## Finding the shear strain between [010] and [001] that gives ZrO2 (P2_1/c) a chosen maximum zone-centre phonon frequency without LO shift

For ZrO2 (P2_1/c), the maximum zone-centre phonon frequency without LO shift should reach 753.37 cm⁻¹, give or take 0.70 cm⁻¹. The setting varied is the shear strain between [010] and [001], and each run uses r2SCAN in the unnamed code. Runs are available only at the following settings: 0, +2.25, +4.5 and +6.75 %.

Starting at +6.75 %, the calculation gives 761.12 cm⁻¹. Since the first value, taken at one end of the available settings, was too high, the remaining candidates all lie on a single side. Next comes +2.25 %, and it gives 749.25 cm⁻¹. A linear estimate from the last two runs points to about +3.8 %. The run is made at +4.5 %, the nearest available setting, and yields 753.60 cm⁻¹. The result lies within the tolerance, and the search is finished.